Task: among 8 films with (11-20) faces, find one whose electron affinity is 4.210 eV, within 0.100 eV. The electron affinity comes from SCAN calculations in VASP 6.6.1, done one at a time. The structures were relaxed with a different method, r2SCAN, before these calculations. Earlier calculations give the band gap for each candidate, as listed below.

```
candidate         crystal structure             film  band gap (eV)
ZnCdO2(11-20)                   R3m            6.9 Å            1.1
Ge(11-20)                  P6_3/mmc  6.0 Å, H-capped            2.2
NaLaO2(11-20)                  R-3m            5.4 Å            2.2
Al3Ga2As5(11-20)                R3m            6.0 Å            0.5
KYS2(11-20)                    R-3m            6.1 Å            2.2
CdHgS2(11-20)                   R3m            4.1 Å            1.9
Al4GaAsP4(11-20)                R3m            7.8 Å            1.6
Al4Sb3As(11-20)                 R3m           10.7 Å            0.8
```

Among films with (11-20) faces, a larger band gap mostly goes with a smaller electron affinity, according to earlier results. The search uses this as a guide.

The first candidate is Al3Ga2As5(11-20). Its electron affinity comes out as 4.919 eV. Too high. The search moves to a larger band gap and takes Al4Sb3As(11-20) (0.8 eV). Its result is 4.356 eV. A linear estimate through the last two points gives a band gap of about 0.9 eV. The nearest candidate still untried is ZnCdO2(11-20), at 1.1 eV, and it gives 4.746 eV. The value for ZnCdO2(11-20) moved the wrong way. The rule of thumb based on the band gap is only a guide, and the search continues. Since the value is too high, CdHgS2(11-20) is chosen next for its larger band gap, 1.9 eV. It gives 4.125 eV. This is the crystal the search was aiming for.